The biaxial strain in the (11-20) plane at which Mg3Zn5O8 (P3m1) reaches the target volume per atom

The task is to determine the biaxial strain in the (11-20) plane that brings the volume per atom of Mg3Zn5O8 (P3m1) to 12.223 Å³ ± 0.020 Å³, by calculations with MACE-MPA-0+D3(BJ) in MACE 0.3.16. Calculations are available only at -1, 0, +1 and +2 %.

The search begins at +2 %, which gives 12.270 Å³.
The value so far is too high. Since stretching a crystal usually gives it more volume, the next setting is 0 %. It gives 12.033 Å³.
The target lies between the results at 0 % and +2 %. The next run, at +1 %, gives 12.147 Å³.
The search ends without a match. Settings +1 % and +2 % are neighbours, and their results bracket the target of 12.223 Å³. Neither is within the tolerance. The nearest result is 12.270 Å³, from +2 %. Linear interpolation places the target at about +1.6 %.

For reference, the runs are tabulated below in the sequence in which they were carried out.

| strain (%) | volume per atom (Å³) |
|---|---|
| 2 | 12.270 |
| 0 | 12.033 |
| 1 | 12.147 |